This entry identifies which of 11 crystals that contain arsenic has an effective hole mass of 0.27 mₑ, within 0.01 mₑ. It calculates the effective hole mass for one candidate at a time with GLLB-SC in GPAW 26.7.0. The geometries rest on a prior relaxation with HSE06, a different method from the one used for the values. The following table gives the band gap of each candidate from earlier calculations.

| candidate | band gap (eV) |
|---|---|
| Cd2Si2Sb3As (C2) | 0.6 |
| Cd2Si2SbAs3 (C2) | 0.9 |
| ZnCdSi2As4 (I-4) | 1.6 |
| B4AsP3 (I-42m) | 1.8 |
| Be2GeSnAs4 (I-4) | 1.2 |
| ZnSnAsP (I2_12_12_1) | 0.9 |
| SrCa2AsN (P4/mmm) | 1.8 |
| MgGeAs2 (I-42d) | 1.6 |
| KMg4As2P (P4/mmm) | 2.6 |
| GaBAsP (R3m) | 1.2 |
| Mg2SiSnAs4 (I-4) | 2.2 |

The search relies on a trend from earlier results for crystals that contain arsenic: where the band gap is larger, the effective hole mass is mostly larger as well. MgGeAs2 comes first and gives 0.22 mₑ. The value is too low, so B4AsP3, with a larger band gap of 1.8 eV, comes next and gives 0.27 mₑ. This crystal meets the target of 0.27 mₑ, so no further candidate follows.